Adjustment of biaxial strain in the (010) plane to reach the required minimum direct gap of Li2CdSnS4 (Pmn2_1)

The objective was a minimum direct gap of 1.70 eV (tolerance 0.01 eV) for Li2CdSnS4 (Pmn2_1), adjusted through the biaxial strain in the (010) plane. Runs were done in GPAW with PBEsol. The crystal structures had been relaxed with r2SCAN beforehand. The available runs covered -1.5, 0, +1.5 and +3 %, and nothing in between or beyond.

At 0 %, the initial run yielded 1.94 eV.

Too high. A further run at +1.5 % was made to establish the direction and returned 1.84 eV.

By linear estimate from the two latest runs, the target lay near +3.6 %. The next run used +3 % and gave 1.70 eV.

This satisfied the target value, 1.70 eV, within the tolerance. The search was stopped after three runs.

A complete log of the runs, in order of execution, follows.

| strain (%) | minimum direct gap (eV) |
|---|---|
| 0 | 1.94 |
| 1.5 | 1.84 |
| 3 | 1.70 |